**Search of sheets that contain selenium for a specified value of electron affinity**

This section describes a search among 12 sheets that contain selenium for one whose electron affinity equals 3.69 eV, within 0.07 eV. Each candidate is calculated individually with r2SCAN in VASP 6.6.1. The crystal structures used in these calculations had previously been relaxed with r2SCAN+D3(BJ).

For all candidates, the band gap has already been calculated. The values are collected below.

```
candidate             form  band gap (eV)
Bi2Te2Se          3 layers           0.71
GeSn2Se6      single layer           0.68
ZrHf4Se10         2 layers           0.87
Ga2SeS        single layer           2.70
WMoTeSe3          2 layers           1.06
Sn3Se4S2          2 layers           1.15
HfTiSe2S2     single layer           0.19
W2Se3S        single layer           1.74
PtSe2         single layer           1.57
Bi2Sb4Te3Se6      2 layers           0.81
SnSeS             2 layers           1.17
GaIn2Se3          2 layers           1.63
```

In earlier results for sheets that contain selenium, those with a larger band gap have mostly shown a smaller electron affinity. The search makes use of this relation when selecting candidates.

1. PtSe2 is taken as the first candidate. The calculated electron affinity is 4.36 eV.
2. As the result is too high, a candidate with a larger band gap is taken next. For Ga2SeS (2.70 eV), the calculation gives 3.53 eV.
3. The value lies below the target. The search therefore moves to W2Se3S, whose band gap of 1.74 eV is smaller, and obtains 3.70 eV.

This is the crystal that was sought, and the search concludes here.